Out of 10 crystals of three elements, which one has a formation energy of -1.88 eV/atom, to within 0.10 eV/atom? I calculated the candidates one by one with SevenNet-0 in SevenNet. The table below lists the mean atomic mass of each candidate, which is known in advance.

```
candidate         mean atomic mass (u)
HfTiO (P2/c)                     80.79
LaGaHg (P-6m2)                  136.41
ZrTi3O8 (Pmmm)                   30.23
YAlO3 (R-3)                      32.78
GaCu3N (Pm-3m)                   54.87
Ti4HF7 (P-43m)                   27.12
In2CuAu3 (P4mm)                 147.35
HgPb2F6 (I4/mmm)                 81.00
NaPt3C (P6/mmm)                 124.05
Cr3GaN (Pm-3m)                   47.94
```

Earlier results show that, for crystals of three elements, those with a higher mean atomic mass mostly have a higher formation energy. The choice of candidates follows this.

First up is LaGaHg, and its formation energy is -0.57 eV/atom. The value is above the target. A crystal with a lower mean atomic mass is needed, so I took HfTiO (mean atomic mass of 80.79 u), and it gives -1.87 eV/atom. That is within tolerance, so this crystal is the answer to the search.